For ZnTe (P6_422), we look for the pressure that brings the minimum direct gap to 2.076 eV, to within 0.030 eV, using TASK calculations in VASP. Structure relaxation was done separately, with HSE06, ahead of the calculations reported here. Runs can be done only at 0, 2, 4, 6 and 8 GPa, and at no other settings.

First up is 4 GPa, giving 1.905 eV.

Since the result is below the target and one run cannot show the way, the next run is at 2 GPa. It comes out at 1.725 eV.

By a linear estimate from the last two points, the target sits at about 5.9 GPa. The run at 6 GPa, the closest available, gives 2.070 eV.

This is close enough to 2.076 eV, and the search ends.